Problem: find the biaxial strain in the (0001) plane for which the band gap of Cd2TeSe (R3m) is 0.92 eV, within 0.01 eV. Method: calculations with HSEsol, carried out in VASP. The structures used here come from an earlier relaxation with PBEsol. We are restricted to runs at -3, -1.5, 0, +1.5 and +3 %.

A first run is made at 0 %, and it gives 0.96 eV. This is too high, and a single run does not show which way to go, so a second run is made at −3 %. It gives 0.84 eV. A straight line through the last two runs reaches the target at about −1.0 %. The nearest available setting is −1.5 %, which gives 0.92 eV. No more runs are needed, since this result is within the tolerance of the target.